# Biaxial strain in the (11-20) plane needed for a chosen mean nearest-neighbour distance in Zr2NbO6 (P-3m1)

This search uses PET-OMat-S in UPET 0.3.1 to find out at which biaxial strain in the (11-20) plane the mean nearest-neighbour distance of Zr2NbO6 (P-3m1) comes to 2.1948 Å, within 0.0005 Å. The available settings are limited to -1, -0.5, 0, +0.5 and +1 %.

First up is 0 %, giving 2.1913 Å. +0.5 % comes next, because the value is too low and stretching a crystal usually moves its atoms apart. This run gives 2.1936 Å. Since the last step helped but fell short, we continue to +1 %. The result is 2.1961 Å. No setting hits the target. +0.5 % and +1 % are neighbouring settings whose results bracket 2.1948 Å, but neither is within tolerance. The closer one is +0.5 %, at 2.1936 Å, and a straight line between the two results crosses 2.1948 Å at about +0.74 %.